Suppose we need AlN (wurtzite) with a minimum optical phonon frequency of 232.36 cm⁻¹, within 0.50 cm⁻¹. Which biaxial strain in the (0001) plane achieves this? Calculations with PBEsol in VASP will tell. Calculations are available only at the following settings: -2.25, -1.5, -0.75 and 0 %.

To start, we try 0 %, which gives 235.51 cm⁻¹.

Here the first result is too high, and it came from an extreme setting. That leaves settings on one side only. Taking -1.5 % next, we obtain 228.87 cm⁻¹.

A straight line through the last two runs reaches the target at about -0.71 %. The nearest available setting is -0.75 %, which gives 232.31 cm⁻¹.

With 232.31 cm⁻¹ at -0.75 %, the target is met. In total, three runs were needed.